Among 13 sulfur vacancies in crystals that contain sulfur, the one with a defect formation energy of 3.35 eV, within 0.08 eV, is sought. The defect formation energy is calculated for one candidate at a time with PBE+D3(BJ) in VASP.

For each candidate, the maximum shift of a host atom has been obtained in earlier calculations. These values are collected in the table below.

```
candidate  crystal structure                                     defect  max. shift of a host atom (Å)
W5Se4S6                   Cm  S vacancy (site 5 of 6), cell of 29 atoms                           0.10
NbSnSeS3                P3m1  S vacancy (site 1 of 3), cell of 23 atoms                           0.69
TiS2               CdI2 type                S vacancy, cell of 26 atoms                           0.29
Mo2TeS3                 P3m1  S vacancy (site 2 of 3), cell of 23 atoms                           0.06
Zr2SeS3                 P3m1  S vacancy (site 1 of 3), cell of 23 atoms                           0.92
InS                      R3m  S vacancy (site 1 of 2), cell of 27 atoms                           0.31
Nb3WSeS7                P3m1  S vacancy (site 3 of 7), cell of 35 atoms                           0.45
ZrSnSeS3                P3m1  S vacancy (site 2 of 3), cell of 23 atoms                           0.08
NbMo3S8                P-6m2  S vacancy (site 1 of 4), cell of 35 atoms                           0.07
VWS4                   P-6m2  S vacancy (next to 3 V), cell of 23 atoms                           0.52
ZrHf3S8                 C2/m  S vacancy (site 4 of 4), cell of 23 atoms                           0.11
Sb4Te3S3                 R3m  S vacancy (site 2 of 3), cell of 29 atoms                           0.20
ReMoSn2S8               P3m1  S vacancy (site 2 of 8), cell of 35 atoms                           0.16
```

For sulfur vacancies in crystals that contain sulfur, a larger maximum shift of a host atom has been found in earlier results to go mostly with a lower defect formation energy, and the selection was guided accordingly. For the S vacancy in ReMoSn2S8, the first candidate, the defect formation energy is calculated to be 1.19 eV. This result is too low, so a crystal with a smaller maximum shift of a host atom is taken next: the S vacancy in Mo2TeS3, with a maximum shift of a host atom of 0.06 Å. It gives 3.54 eV. From a linear estimate, a maximum shift of a host atom of about 0.07 Å is expected to give the target. The calculation is therefore performed for the S vacancy in NbMo3S8 (0.07 Å), the closest remaining candidate, giving 3.34 eV. As this value lies within the tolerance of the target, the search among the crystals was concluded with this candidate.